The task is to find a product of resistivity and mean free path of 9.103 ×10⁻¹⁶ Ω m², within 0.200 ×10⁻¹⁶ Ω m², among 12 crystals that contain platinum. Candidates are calculated one at a time using PBEsol in VASP 6.6.1. Known values of the Fermi velocity, from earlier calculations, are as follows:

```
candidate	mean Fermi velocity (×10⁵ m/s)
PtRu3 (Imm2)	4.0
Cu2Pt (Immm)	6.4
PtRhMo2 (Pmm2)	5.3
MnPt (CsCl type)	5.6
FePt (I4_1/amd)	3.0
PtGeO2 (R-3m)	4.4
Pt2Si (I4/mmm)	10.6
InPt3 (Cu3Au type)	3.9
Cu2PtRh (I4/mmm)	2.5
Fe2PdPt (Cmmm)	4.4
Ni2Pt (Immm)	2.7
Li2InPt (F-43m)	8.8
```

Candidates are chosen using a trend seen in earlier results for crystals that contain platinum. Those with a higher Fermi velocity mostly show a larger product of resistivity and mean free path.

1. The calculation for MnPt, the first candidate, yields a product of resistivity and mean free path of 7.567 ×10⁻¹⁶ Ω m².
2. This is too low, so the next candidate has a higher Fermi velocity: Cu2Pt, with 6.4 ×10⁵ m/s. It gives 8.991 ×10⁻¹⁶ Ω m².

This crystal falls within the tolerance and is therefore the match. The search took two runs.